Finding the biaxial strain in its plane that gives WSe2 (single layer) a target minimum direct gap

The question addressed here is what biaxial strain in its plane gives WSe2 (single layer) a minimum direct gap of 1.344 eV, to within 0.020 eV. Each step is a calculation with PBE, carried out in CP2K. The available settings are limited to 0, +1, +2 and +4 %.

The first run, at 0 %, gives 1.566 eV.

The first run used a setting at one end of the available range, and its value was too high. Only settings on one side therefore remain, and the next is +2 %, which gives 1.337 eV.

The value is accepted, being within the tolerance, and the search ends.

For exactly 1.344 eV, interpolation between runs gives a setting of about +1.94 %.